At which pressure does the lattice parameter a of ZrTi2N3 (P-3m1) reach 3.060 Å, within 0.001 Å? We answer this with PBEsol calculations in the unnamed plane-wave code. Our choice is restricted to 0, 2.5, 5 and 7.5 GPa, because these are the only settings at which a run can be done.

The starting run at 7.5 GPa comes out at 3.034 Å. The current value is too low, and since pressure usually shortens the lattice parameters, we choose 2.5 GPa for the next run. It yields 3.051 Å. Drawing a straight line through the last two points, we expect the target at about -0.1 GPa. At 0 GPa, the nearest setting we can use, the result is 3.060 Å. With this, we are within the tolerance of the target, and no further runs are needed.